This search looks for the pressure that gives BAsO4 (I-4) a volume per atom of 11.0 Å³, to within 0.1 Å³. Each run is an r2SCAN calculation in VASP 6.6.1. Calculations are available only at 0, 3, 6 and 9 GPa.

At 0 GPa, the first result is 11.5 Å³.

The last result was too high. In general, pressure lowers the volume per atom. This led to 3 GPa as the next setting, with a result of 10.9 Å³.

The result lies within the tolerance. No further runs were needed.